## Searching crystals of space group R3m that contain selenium for a wanted maximum atomic spin moment

To find which of 10 crystals of space group R3m that contain selenium has a maximum atomic spin moment of 3.8 μB within 0.1 μB, we run PBEsol calculations in VASP, one candidate at a time.

From earlier calculations, we have the following values of mean nearest-neighbour distance for the candidates.

```
candidate,mean nearest-neighbour distance (Å)
EuPbTeSe,3.0764
CdCoSe2,2.3913
MnHgSeS,2.5655
MnCuTeSe,2.6170
MnCdSeS,2.6383
CrCdSe2,2.5168
CrCdTeSe,2.5937
MnZnSeS,2.5640
Cr3Fe2Se8,2.3695
FeBiSe3,2.4531
```

For crystals of space group R3m that contain selenium, a larger mean nearest-neighbour distance has mostly gone along with a larger maximum atomic spin moment in earlier results. That trend guides which candidate to try. The first candidate is MnCdSeS, with a maximum atomic spin moment of 4.2 μB. The last result is too high, which points to a crystal with a smaller mean nearest-neighbour distance. For MnHgSeS, with 2.5655 Å, we get 2.6 μB. From a linear estimate based on the last two results, the target lies at a mean nearest-neighbour distance of about 2.6201 Å. Among those left, MnCuTeSe is nearest (2.6170 Å) and gives 3.8 μB. So this crystal is the one sought, found in three runs.